### Screening crystals that contain copper for a target maximum atomic spin moment

The question addressed here is which of 14 crystals that contain copper has a maximum atomic spin moment of 2.553 μB, within 0.080 μB. The maximum atomic spin moment is calculated with PBEsol in Quantum ESPRESSO 7.5, one candidate at a time.

The following table lists the mean nearest-neighbour distance of the candidates, taken from earlier calculations.

```
candidate  structure  mean nearest-neighbour distance (Å)
LiCu2F4       spinel                                1.967
MgCuO2         P-4m2                                1.955
Mn3CuC         Pm-3m                                2.047
Fe2CoCu         Cmmm                                2.493
CrFeNiCu        P4mm                                2.423
CoCu4O5         P3m1                                1.891
KMnCu3S4       P-43m                                2.291
Mn2AlCu         Pmmm                                2.565
VCuI2F          P2/m                                2.404
La2VCuO6      P4/mmm                                2.041
CoCuAg2         Ama2                                2.564
Al2CuO4       spinel                                1.919
FeCoCuPd        Pmmm                                2.519
Mn3CuN         Pm-3m                                2.015
```

The choice is guided by earlier results for crystals that contain copper, in which those with a larger mean nearest-neighbour distance mostly also have a larger maximum atomic spin moment.

The first candidate is CoCuAg2, whose maximum atomic spin moment comes out as 1.668 μB. Since the value is too low, a candidate with a larger mean nearest-neighbour distance follows, namely Mn2AlCu with 2.565 Å. The calculation gives 2.628 μB. The result matches the target of 2.553 μB, so this is the crystal that was looked for.